I want the strain along [11-20] under uniaxial stress at which BAs (P6_3/mmc) has a density of 3.995 g/cm³, to within 0.007 g/cm³. To find it, I run LDA calculations in VASP. For the calculations, I am limited to 0, +1.5, +3 and +4.5 %.

A first run at +1.5 % yields 3.975 g/cm³. 0 % is the next setting I try, because the value is too low and stretching a crystal usually lowers its density. It yields 4.012 g/cm³. The results for 0 % and +1.5 % lie on either side of the target of 3.995 g/cm³, and there is no setting between them. Neither is within the tolerance. The closer one is 0 %, with 4.012 g/cm³. By linear interpolation the target corresponds to about +0.7 %.